Which of 10 crystals that contain magnesium has a Debye temperature of 316.6 K, within 20.0 K? We calculate the Debye temperature one candidate at a time with SevenNet-0+D3(BJ) in SevenNet 0.13.0. The table below gives the known mean atomic mass of every candidate.

\begin{tabular}{lr}
\hline
candidate & mean atomic mass (u) \\
\hline
Mg2Zn3Cd2Te7 (R3m) & 97.34 \\
Mg4ZnCdO6 (P2/m) & 30.92 \\
MgZnAl4O8 (F-43m) & 23.26 \\
MgMnSe2 (P-4m2) & 59.30 \\
MgNb2O6 (P2\_12\_12) & 34.01 \\
MgGa4CdO8 (F-43m) & 38.83 \\
MgNb2O6 (P2/c) & 34.01 \\
BaSr2MgGe2O8 (P-3m1) & 43.58 \\
MgZrTa2O8 (Cm) & 50.45 \\
MgZnSn2O6 (Pm) & 42.31 \\
\hline
\end{tabular}

Among crystals that contain magnesium, a higher mean atomic mass has mostly gone with a lower Debye temperature in earlier results. We use this to pick candidates.

BaSr2MgGe2O8 comes first, and its Debye temperature is 440.8 K.

The result is above the target. Next is MgZrTa2O8, with a higher mean atomic mass of 50.45 u, giving 315.3 K.

This is the crystal we were after, which completes the search.